Setting the mean nearest-neighbour distance of Li3N (P6/mmm) by varying the biaxial strain in the (0001) plane

At which biaxial strain in the (0001) plane does the mean nearest-neighbour distance of Li3N (P6/mmm) reach 1.9827 Å, within 0.0020 Å? Runs with r2SCAN+D4 in the unnamed plane-wave code answer this. Only the settings -2, -1, 0, +1 and +2 % are available for calculation, and no values in between can be run.

First, 0 %: the run gives 2.0006 Å. It is known that stretching a crystal usually moves its atoms apart. Because the current value is too high, the next run used -1 % and obtained 1.9911 Å. A straight line through the last two runs reaches the target at about -1.9 %. The nearest available setting, -2 %, gives 1.9815 Å. Since the result is within the tolerance, the search ends.